The task is to find which of 9 films with (110) faces has an ionisation energy of 6.675 eV, within 0.100 eV. The ionisation energy is calculated for one candidate at a time with PBE in Quantum ESPRESSO 7.5.

For each candidate, the mean nearest-neighbour distance is already known from earlier calculations:

\begin{tabular}{lrrr}
\hline
candidate & crystal structure & film & mean nearest-neighbour distance (Å) \\
\hline
ZnSe(110) & zinc blende & 12.2 Å & 2.4418 \\
YScN2(110) & P4/mmm & 11.8 Å & 2.2790 \\
InSb(110) & zinc blende & 4.7 Å & 2.8255 \\
CsTlICl(110) & P4mm & 7.0 Å & 3.1490 \\
Ta2O5(110) & Cmmm & 7.4 Å & 1.8861 \\
TaAlO4(110) & I4\_1md & 9.2 Å & 1.8817 \\
CuBr(110) & zinc blende & 12.1 Å & 2.3764 \\
SnS2(110) & I-42d & 8.7 Å & 2.3636 \\
RbAu(110) & CsCl type & 11.9 Å & 3.5678 \\
\hline
\end{tabular}

The choice of candidate follows a trend from earlier results for films with (110) faces: where the mean nearest-neighbour distance is larger, the ionisation energy is mostly lower.

The first candidate is YScN2(110), with an ionisation energy of 3.211 eV.

With the value too low, TaAlO4(110) follows, with a smaller mean nearest-neighbour distance of 1.8817 Å. It yields 7.947 eV.

A straight line through the last two results puts the target at a mean nearest-neighbour distance of about 1.9884 Å. Of the remaining candidates, Ta2O5(110) comes nearest, at 1.8861 Å, and gives 6.693 eV.

This crystal meets the target of 6.675 eV, found after three runs.